Dependence of the volume per atom of Mg2SiSnAs4 (I-4) on biaxial strain in the (100) plane

For Mg2SiSnAs4 (I-4), the aim is a volume per atom of 24.461 Å³ within 0.040 Å³, reached by varying the biaxial strain in the (100) plane. The runs use LDA in GPAW. Calculations are available only at the settings -2, -1, 0, +1 and +2 %.

A first calculation at 0 % yields 24.688 Å³. Physical reasoning fixes the next step. The present value is too high, and stretching a crystal usually gives it more volume, so the search continues with -2 %, giving 24.228 Å³. Following a straight line through the two latest results leads to about -1.0 %. The nearest setting, -1 %, produces 24.463 Å³. The result therefore matches the target of 24.461 Å³ within the tolerance, and no further runs are needed.